**Finding the pressure that gives ZrO2 (fluorite) a chosen change in volume per atom**

The question was at which pressure the change in volume per atom of ZrO2 (fluorite) reached -3.166 %, within 0.100 %. We answered it with SevenNet-0 calculations in SevenNet 0.13.0. We could run the calculations at 2.5, 5, 7.5 and 10 GPa and at no other settings.

We started at 10 GPa. The result was -4.038 %.

The first run sat at the edge of the available settings, and its value came out too low. That left one side to search. 7.5 GPa came next and gave -3.099 %.

That met the tolerance. The search was over after two runs.